The aim is to find, among 14 crystals of space group P-4m2 that contain tellurium, one with a maximum zone-centre phonon frequency without LO shift of 238.7 cm⁻¹ to within 9.0 cm⁻¹. Each candidate was calculated in turn with MACE-MPA-0 in MACE 0.3.16. Previous calculations provide the mean nearest-neighbour distance for every candidate, listed below.

```json
[
  {"candidate": "HfTiTe4", "mean nearest-neighbour distance (Å)": 2.88},
  {"candidate": "Zn3CdTe2Se2", "mean nearest-neighbour distance (Å)": 2.60},
  {"candidate": "TlCuTe2", "mean nearest-neighbour distance (Å)": 2.69},
  {"candidate": "Zn3CdTe2O2", "mean nearest-neighbour distance (Å)": 2.33},
  {"candidate": "MgFeTe2", "mean nearest-neighbour distance (Å)": 2.69},
  {"candidate": "Hg2TeSe", "mean nearest-neighbour distance (Å)": 2.78},
  {"candidate": "Zr2AlBiTe2", "mean nearest-neighbour distance (Å)": 2.96},
  {"candidate": "Ga3CuP2Te2", "mean nearest-neighbour distance (Å)": 2.47},
  {"candidate": "Zr2FeBiTe2", "mean nearest-neighbour distance (Å)": 2.91},
  {"candidate": "Zr2InBiTe2", "mean nearest-neighbour distance (Å)": 3.04},
  {"candidate": "MgZn2CdTe4", "mean nearest-neighbour distance (Å)": 2.74},
  {"candidate": "Ca4Te3Se", "mean nearest-neighbour distance (Å)": 2.99},
  {"candidate": "MgZnTe2", "mean nearest-neighbour distance (Å)": 2.73},
  {"candidate": "Cs2K3CuTeO2", "mean nearest-neighbour distance (Å)": 2.62}
]
```

For crystals of space group P-4m2 that contain tellurium, earlier results show that a larger mean nearest-neighbour distance mostly goes with a lower maximum zone-centre phonon frequency without LO shift. The choice of candidate follows this.

1. We began with Cs2K3CuTeO2, which gives 599.6 cm⁻¹.
2. That is too high, so next is a crystal with a larger mean nearest-neighbour distance: Zr2InBiTe2, at 3.04 Å. It gives 183.7 cm⁻¹.
3. The last two results, taken on a straight line, point to a mean nearest-neighbour distance near 2.98 Å. Next is Ca4Te3Se, closest at 2.99 Å. It gives 210.4 cm⁻¹.
4. From the last two runs, a linear estimate points to a mean nearest-neighbour distance of about 2.94 Å. Zr2AlBiTe2, with 2.96 Å, is closest among the rest and yields 233.1 cm⁻¹.

That identifies the crystal sought, and no further candidates are needed.